We seek the biaxial strain in its plane at which Ge2Sn2Se5S3 (single layer) has a band gap of 0.92 eV, to within 0.04 eV, and we use HSE06@PBE in GPAW 26.7.0 to find it. The crystal structures used here come from an earlier relaxation with PBEsol. Our calculations admit no settings other than -2.4, 0, +1.2 and +2.4 %.

The first run, at 0 %, gives 1.00 eV.

This value is too high, and one run does not tell us which way to go, so we add a second run at +2.4 %. It gives 1.12 eV.

A straight line through the two latest runs meets the target near -1.6 %. The closest setting on offer is -2.4 %. It returns 0.81 eV.

Between the neighbouring settings -2.4 % and 0 % the result passes the target of 0.92 eV, but neither of them lands within the tolerance. The nearest result belongs to 0 % and equals 1.00 eV. A straight line through both results meets the target at roughly -1.0 %.

The runs discussed so far are summarised in the following table, in chronological order.

```
strain (%)  band gap (eV)
0                    1.00
2.4                  1.12
-2.4                 0.81
```